Among 10 films that contain scandium, the one with an ionisation energy of 5.630 eV is to be found, to within 0.100 eV. The candidates are calculated one at a time in Quantum ESPRESSO 7.5 with PBEsol. From earlier calculations, the mean nearest-neighbour distance is already available for every candidate. These values are shown below.

| candidate | crystal structure | film | mean nearest-neighbour distance (Å) |
|---|---|---|---|
| LaYSc2O6(010) | Cm | 3.5 Å | 2.014 |
| Sc2InN3(10-10) | P-3m1 | 11.2 Å | 2.118 |
| NaScSi2O6(001) | C2/c | 7.7 Å | 1.714 |
| Sc2O3(0001) | P-3m1 | 16.6 Å | 2.098 |
| Y2Sc2InN5(110) | I4mm | 9.4 Å | 2.225 |
| ScAlCu2O4(010) | C2/m | 4.5 Å | 1.836 |
| LaScO3(001) | Pnma | 8.5 Å | 2.108 |
| ScZnInO4(11-20) | R3m | 3.4 Å | 1.956 |
| Sc2AlGaN4(110) | P4/mmm | 6.5 Å | 2.067 |
| Y2Sc3N5(010) | Immm | 9.3 Å | 2.219 |

The choice of candidates can be guided by earlier results for films that contain scandium. In those, the ionisation energy was mostly lower when the mean nearest-neighbour distance was larger.

To begin with, the ionisation energy of Sc2InN3(10-10) is calculated. It is 3.733 eV. This result is too low, so a crystal with a smaller mean nearest-neighbour distance is chosen next: ScAlCu2O4(010), whose mean nearest-neighbour distance is 1.836 Å. It gives 4.378 eV. A smaller mean nearest-neighbour distance should bring the value up, so NaScSi2O6(001) is chosen, with 1.714 Å. Its result is 5.607 eV. With this crystal the target is reached, so no further candidates need to be calculated.